Matching a target minimum direct gap within crystals of space group Imm2

Which of 13 crystals of space group Imm2 reaches a minimum direct gap of 0.51 eV? A deviation of up to 0.07 eV is accepted. The candidates are calculated one after the other, using PBE in Quantum ESPRESSO 7.5. The table lists the known mean atomic mass of each candidate.

```
candidate    mean atomic mass (u)
HfTi2Ni3Sn3                 89.60
Pb5Se2S3                   129.01
YScAlN3                     33.81
LiNO2                       13.24
AlGa3InN5                   42.10
Zn2BeO3                     31.29
AlGa2AsP2                   50.55
ScTa2GaO8                   50.38
Ga3AsP2                     57.67
ScSbTeS2                    71.69
Zn4CdSe4S                   72.19
MgHfAl2O6                   35.28
Mg3TeSeS                    51.92
```

For crystals of space group Imm2, earlier results link the mean atomic mass to the minimum direct gap. A higher mean atomic mass mostly means a smaller minimum direct gap. Candidates are chosen accordingly.

The first candidate is ScTa2GaO8. Its minimum direct gap comes out as 2.42 eV. The last result is too high. A crystal with a higher mean atomic mass is next. This is HfTi2Ni3Sn3, with a mean atomic mass of 89.60 u. It gives 0.60 eV. Since the value is too high, Pb5Se2S3 follows. Its mean atomic mass of 129.01 u is higher. The calculation gives 0.52 eV. This crystal is the one sought. The search ends after three runs.